Our goal was a volume per atom of 11.64 Å³, within 0.01 Å³, for Ta5NbN6 (Cm). The question was which strain along [100] under uniaxial stress gave this, and we found out by calculation with PET-MAD-S 1.6 in UPET. We could only run calculations at 0, +1, +2 and +3 %, so we limited the search to these settings.

We started at 0 % and got 11.48 Å³.

We were too low at this stage. Since stretching a crystal usually gives it more volume, we moved to +2 %, on the side that should correct this. That run gave 11.59 Å³.

A linear estimate from the last two runs put the target near +2.9 %. We used +3 %, the closest setting we could take, and obtained 11.64 Å³.

This was within the tolerance, so the search stopped here.